We want to find, among 13 crystals that contain chlorine, a crystal with a maximum zone-centre phonon frequency without LO shift of 226.69 cm⁻¹, allowing 30.00 cm⁻¹ either way. The maximum zone-centre phonon frequency without LO shift is calculated one candidate after another with PET-OMat-S in UPET.

The volume per atom of every candidate is already known from earlier calculations, and the values are collected in the following table.

| candidate | structure | volume per atom (Å³) |
|---|---|---|
| CuCl | zinc blende | 19.720 |
| Cs3RbCl4 | Cmmm | 36.013 |
| NaHgCl2 | P4/mmm | 25.974 |
| CsRbAl2Cl6 | F-43m | 29.305 |
| Li2CoCl4 | Cmmm | 19.404 |
| Li2CuCl3 | P-3m1 | 16.913 |
| Li2CuBr2Cl | P3m1 | 19.490 |
| Li4AgCl5 | Immm | 18.345 |
| V4HCl | P-1 | 12.322 |
| Rb2K2PCl | R-3m | 43.447 |
| Pt2Sb2PCl | P2_1 | 21.240 |
| K3Co2Cl7 | I4/mmm | 25.558 |
| Na4BN2Cl | P4/mmm | 26.183 |

For crystals that contain chlorine, earlier results indicate that volume per atom and maximum zone-centre phonon frequency without LO shift mostly run against each other. A larger volume per atom tends to mean a smaller value of maximum zone-centre phonon frequency without LO shift, and we let this steer the search.

1. Beginning with V4HCl, we find 874.84 cm⁻¹.
2. This is too high, so we turn to a crystal with a larger volume per atom: NaHgCl2, whose volume per atom is 25.974 Å³. It gives 149.10 cm⁻¹.
3. The straight line through the two latest results meets the target at a volume per atom of about 24.514 Å³. Among the remaining crystals K3Co2Cl7, with 25.558 Å³, is closest, and its result is 241.29 cm⁻¹.

This is the crystal we were looking for, and it took three runs to find it.